Here we search 11 crystals that contain calcium for a minimum direct gap of 1.75 eV, to within 0.20 eV. Each candidate is calculated in turn with r2SCAN, using VASP 6.6.1. Earlier calculations already give the formation energy of each candidate:

| candidate | structure | formation energy (eV/atom) |
|---|---|---|
| Ca4Cl5F3 | P-43m | −3.08 |
| CaMgGe | half-Heusler | −0.58 |
| Ca3H2I4 | I4/mmm | −1.36 |
| Ca2TaInO6 | I4/m | −2.94 |
| CsCaIBr2 | P4/mmm | −2.23 |
| CaCO3 | P321 | −2.45 |
| CaS2 | I4/mmm | −1.44 |
| Ca5ZnO6 | Amm2 | −2.84 |
| Ca2AuP | Heusler | −1.03 |
| Ca2ZrSnO6 | Fm-3m | −2.93 |
| Ca3HfSnO7 | I4mm | −3.02 |

In earlier results for crystals that contain calcium, a smaller minimum direct gap mostly came with a higher formation energy, so the formation energy serves as a guide. The first candidate is Ca2TaInO6, with a minimum direct gap of 4.59 eV. Above target. Next is CaS2, chosen for its higher formation energy (−1.44 eV/atom), and it gives 1.87 eV. That is a match, which ends the search after two runs.